### Crystals that contain nickel: locating a crystal by its maximum zone-centre phonon frequency without LO shift

Which of these 12 crystals that contain nickel reaches a maximum zone-centre phonon frequency without LO shift of 276 cm⁻¹, to within 10 cm⁻¹? Candidates were calculated one by one, PBE in VASP 6.6.1. For guidance, the known mean atomic mass of every candidate is listed below.

<table>
<tr><th>candidate</th><th>mean atomic mass (u)</th></tr>
<tr><td>Cs2NiF6 (Fm-3m)</td><td>48.7</td></tr>
<tr><td>Ni2SbAs (P-6m2)</td><td>78.5</td></tr>
<tr><td>NiPd (WC type)</td><td>82.6</td></tr>
<tr><td>LiAl2Ni (Heusler)</td><td>29.9</td></tr>
<tr><td>NiSi (P2_13)</td><td>43.4</td></tr>
<tr><td>NiCu2Ag (F-43m)</td><td>73.4</td></tr>
<tr><td>TiNiSn (half-Heusler)</td><td>75.1</td></tr>
<tr><td>MgNiO2 (R-3m)</td><td>28.7</td></tr>
<tr><td>Ni2RuSi6 (P-3m1)</td><td>43.0</td></tr>
<tr><td>NiCuSn (I4/mmm)</td><td>80.3</td></tr>
<tr><td>NiSi2 (fluorite)</td><td>38.3</td></tr>
<tr><td>TiAlNi2 (Heusler)</td><td>48.1</td></tr>
</table>

The choice is guided by earlier results for crystals that contain nickel, where a higher mean atomic mass mostly came with a lower maximum zone-centre phonon frequency without LO shift. Starting with Ni2RuSi6, the maximum zone-centre phonon frequency without LO shift comes out as 379 cm⁻¹. Too high. Moving to a higher mean atomic mass, I ran Cs2NiF6 (mean atomic mass 48.7 u) and got 592 cm⁻¹. For Cs2NiF6 the value moved away from the target. The tendency with mean atomic mass does not hold here. Since the value is too high, a higher mean atomic mass is needed. NiPd, with 82.6 u, gives 241 cm⁻¹. Linear estimate from the last two points: mean atomic mass about 79.2 u. Nearest candidate left: Ni2SbAs at 78.5 u. Result: 269 cm⁻¹. That is close enough to 276 cm⁻¹ to be within the tolerance, so this crystal is the one sought.